Which of 12 gallium-doped crystals that contain nitrogen reaches a change in volume per atom of 1.15 %? A deviation of up to 0.08 % is accepted. The candidates are calculated one after the other, using PET-OMat-S in UPET 0.3.1. The following table gives the distance to the site's neighbours of the candidates. These values come from earlier calculations.

| candidate | crystal structure | defect | mean distance to neighbours (Å) |
|---|---|---|---|
| Si5GeN8 | I-4 | Ga-doped, cell of 56 atoms | 1.9330 |
| AlIn3PN3 | P3m1 | Ga-doped, cell of 32 atoms | 2.0205 |
| Zn3N2 | Ia-3 | Ga-doped, cell of 40 atoms | 2.0160 |
| Mg2SiSnN4 | I-4 | Ga-doped, +3% biaxial strain in the (001) plane, cell of 32 atoms | 1.9647 |
| Ti2AlN | P6_3/mmc | Ga-doped, cell of 32 atoms | 2.9128 |
| Ti5SiN8 | I-4 | Ga-doped, cell of 28 atoms | 1.9325 |
| SiGe3Sn2N8 | Cm | Ga-doped, cell of 28 atoms | 2.0812 |
| Sc2AlInN4 | I-4m2 | Ga-doped, cell of 32 atoms | 2.2575 |
| Sc2AlIn3N6 | Pm | Ga-doped, cell of 24 atoms | 2.3323 |
| Ge3N4 | Fd-3m | Ga-doped, cell of 28 atoms | 1.9665 |
| MnSiN2 | Pna2_1 | Ga-doped, cell of 32 atoms | 1.9486 |
| YAl3N4 | C2/m | Ga-doped, cell of 32 atoms | 2.1829 |

For gallium-doped crystals that contain nitrogen, earlier results link the distance to the site's neighbours to the change in volume per atom. A larger distance to the site's neighbours mostly means a smaller change in volume per atom. Candidates are chosen accordingly.

Run 1: Ga-doped SiGe3Sn2N8. Result: 0.63 %.

The result falls short. The search moves to a smaller distance to the site's neighbours. The candidate is Ga-doped Si5GeN8, at 1.9330 Å. The result is 1.11 %.

This crystal is the one sought. The search ends after two runs.